How the biaxial strain in the (10-10) plane sets the density of Ta2CS (R-3m)

The aim here is to find the biaxial strain in the (10-10) plane at which Ta2CS (R-3m) has a density of 12.474 g/cm³, to within 0.030 g/cm³, using PBEsol in VASP. Runs are only possible at the following settings: -3.6, -2.4, -1.2 and 0 %.

At −1.2 %, the starting point, the result is 12.665 g/cm³. It is well established that stretching a crystal usually lowers its density. With the current value too high, the sensible next choice is 0 %, and it yields 12.483 g/cm³. Since this lies within the tolerance, no further runs are needed.